The lattice parameter c of CuSn3O4 (P4mm) is to be brought to 8.64 Å, with a tolerance of 0.04 Å, by varying the pressure. All values are obtained from rev-vdW-DF2 calculations in VASP 6.6.1. Only a limited set of settings is available for the calculations, namely 0, 1.5, 3 and 6 GPa.

At 0 GPa, the calculation yields 9.07 Å. It is known that pressure usually shortens the lattice parameters. With the current value too high, the setting is therefore moved to 3 GPa, and 8.50 Å is obtained.

Since the target falls between the values obtained at 0 GPa and 3 GPa, an intermediate setting, 1.5 GPa, is chosen. The result is 8.72 Å. No setting meets the tolerance. The neighbouring settings 1.5 GPa and 3 GPa give results on either side of 8.64 Å, and the nearer of them, from 1.5 GPa, is 8.72 Å. Linear interpolation between the two places the target at about 2.0 GPa.